## Protocol: the biaxial strain in the (10-10) plane needed for a target volume per atom of CdCO3 (R-3c)

I want to find the biaxial strain in the (10-10) plane at which CdCO3 (R-3c) has a volume per atom of 11.93 Å³, within 0.02 Å³. For this, I run PET-OMat-S calculations in UPET. The set of settings I can compute is fixed to -3.6, -2.4, -1.2 and 0 %, and no other setting can be checked.

I start at 0 %. The result is 12.07 Å³. So far the value is too high. It is known that stretching a crystal usually gives it more volume. I therefore choose -2.4 % as the next setting and obtain 11.77 Å³. A straight line through the last two runs reaches the target at about -1.1 %. The nearest available setting is -1.2 %, which gives 11.92 Å³. This is within the tolerance, so I stop here.

I list the complete sequence of runs below, in the order in which I performed them.

```
strain (%),volume per atom (Å³)
0,12.07
-2.4,11.77
-1.2,11.92
```